At which share of S replaced by Se does ZnS (wurtzite) reach a band gap of 2.758 eV, within 0.040 eV? I worked this out with r2SCAN calculations in the unnamed plane-wave code. Only 0, 16.7, 50, 83.3 and 100 % are available as settings for these runs.

At 16.7 %, the first result was 2.594 eV. The value was below the target, so I added a run at 83.3 % to see the direction. That gave 2.024 eV. That went the wrong way, so I tried 0 %, on the other side. It gave 2.778 eV. This lands close enough to the target of 2.758 eV, and the search ended after three runs.